Finding the biaxial strain in the (0001) plane that gives Cd2PI (P3m1) a chosen volume per atom

Calculations with LDA, run in CP2K 2026.2, can tell us at which biaxial strain in the (0001) plane the volume per atom of Cd2PI (P3m1) comes to 30.2 Å³, within a tolerance of 0.1 Å³. It helps to keep in mind that the calculations cover just -2.4, -1.6, -0.8 and 0 %, and nothing beyond these settings.

The search opens at -0.8 %, with a result of 29.8 Å³. With the current result too low, physics offers a clear hint: stretching a crystal usually gives it more volume. Following that hint, the search moves to 0 %, which gives 30.2 Å³. This is close enough to the target of 30.2 Å³, so the search stops after two runs.